Using PBEsol in the unnamed code, we search for the biaxial strain in the plane normal to [001] that brings the pressure of Pt (fcc) to -1.6 GPa, accepting any result within 0.2 GPa. The setup allows runs at -3, -2.5, -2, -1.5, -1, -0.5, +1, +1.5, +2 and +3 % only, and nothing in between.

A first run at -2.5 % yields 5.4 GPa. Our current value was too high. Physics helps here: stretching a crystal lowers the pressure in it. That fixes the side of the next setting, -0.5 %, and the run there gave 0.9 GPa. The last two runs define a straight line that crosses the target at about +0.61 %. At +1 %, the closest setting we can use, the result is -1.6 GPa. This result is inside the tolerance, so the search is complete.